For MnNiP (P-62m), runs with LDA in VASP were used to locate the biaxial strain in the (0001) plane that gives a volume per atom of 10.630 Å³ ± 0.020 Å³. Results exist for the settings -1.5, 0, +1.5 and +3 % only. Intermediate settings were not computed.

The run at +1.5 %, the first of the series, gives 10.767 Å³. As stretching a crystal usually gives it more volume, and the value obtained so far was too high, the search continued with -1.5 %. The result was 10.469 Å³. From the last two points, a linear estimate puts the target at roughly +0.1 %. The nearest setting is 0 %, where the result is 10.625 Å³. This is within the tolerance, and the search ends here.